In search of the right pressure: the density of Cr2Al (I4/mmm)

At which pressure does the density of Cr2Al (I4/mmm) reach 5.995 g/cm³, within 0.009 g/cm³? Calculations with optB88-vdW in VASP are used to answer this question. Calculations are available only at the following settings: 0, 2, 4 and 6 GPa.

An initial run is made at 0 GPa, and it gives 5.812 g/cm³. It is well established that pressure raises the density. As the current result was too low, the setting 4 GPa was the sensible next choice, and it returned 5.933 g/cm³. A straight line through the previous two results meets the target at approximately 6.0 GPa. Running at the nearest available setting, 6 GPa, gives 5.990 g/cm³. The result falls within the tolerance, which concludes the search.